The question is which share of Mo replaced by W brings the density of AlMo3 (Immm) to 12.8 g/cm³, with a tolerance of 0.4 g/cm³. It is answered with PBE calculations in CP2K 2026.2. The available settings are limited to 0, 33.3, 66.7 and 100 %.

The initial run is at 33.3 %. It gives 10.7 g/cm³.

The value is too low. A single run gives no direction, so a second run follows at 66.7 %, giving 13.0 g/cm³.

The value falls inside the tolerance, which ends the search.